Which biaxial strain in the (001) plane brings the phonon-limited resistivity at 300 K of Ta (bcc) to 14.46 μΩ cm, within 0.07 μΩ cm? Calculations with r2SCAN, carried out in the unnamed code, settle this. Only the settings -0.5, 0, +0.5 and +1 % can be computed.

The search starts at 0 %, where the value is 14.28 μΩ cm.

The value falls short of the target. To learn the direction, we try +1 %, which gives 15.03 μΩ cm.

The target is enclosed by the runs at 0 % and +1 %. At +0.5 %, inside that range, the value is 14.62 μΩ cm.

The search therefore finds no suitable setting. The target of 14.46 μΩ cm lies between the results of the adjacent settings 0 % and +0.5 %. Both lie outside the tolerance. The closer one is +0.5 %, which yields 14.62 μΩ cm. Interpolating linearly between the two gives about +0.26 %.